# Locating a given electron affinity among films with (11-20) faces

Calculations with PBE in CP2K are used to find, among 9 films with (11-20) faces, one whose electron affinity equals 3.634 eV within 0.050 eV. One candidate is calculated at a time. The geometries used here were obtained from an earlier relaxation with PBEsol. Each candidate's band gap has already been calculated. The values are given in the table below.

| candidate | crystal structure | film | band gap (eV) |
|---|---|---|---|
| Zn2TeS(11-20) | R3m | 6.1 Å | 1.802 |
| MgZnO2(11-20) | R3m | 4.8 Å | 2.028 |
| Al2AsP(11-20) | R3m | 7.9 Å | 1.270 |
| ZnCd2Te2S(11-20) | P3m1 | 4.3 Å | 2.306 |
| Ga5As3P2(11-20) | R3m | 3.9 Å | 1.680 |
| In2AsP(11-20) | R3m | 4.2 Å | 1.680 |
| GaInO3(11-20) | R3c | 5.3 Å | 1.399 |
| MnCdTeSe(11-20) | R3m | 8.7 Å | 0.561 |
| LaYO3(11-20) | P3m1 | 5.7 Å | 2.543 |

The choice of candidate is guided by earlier results for films with (11-20) faces: where the band gap is larger, the electron affinity is mostly smaller.

The first calculation, for ZnCd2Te2S(11-20), yields 3.175 eV. Too low, so the search moves to a smaller band gap. MgZnO2(11-20), with 2.028 eV, gives 3.431 eV. A linear estimate from the last two results places the target near a band gap of 1.808 eV. The closest remaining candidate is Zn2TeS(11-20), at 1.802 eV, which yields 3.677 eV. The search therefore ends with this crystal, having required three runs in total.